For ZrHf2TiO8 (C2/m), the question is which biaxial strain in the (001) plane gives a volume per atom of 11.616 Å³, to within 0.010 Å³. It is answered with PET-OMAD-S+D3(BJ) calculations in UPET. The choice of setting is confined to -2.25, -1.5, -0.75 and 0 %.

The first run, at 0 %, gives 11.753 Å³. Current value: too high. As stretching a crystal usually gives it more volume, the search turns to -1.5 %, which returns 11.610 Å³. The result is close enough to the target, and no further runs are needed. Interpolation between the runs puts exactly 11.616 Å³ at about -1.437 %.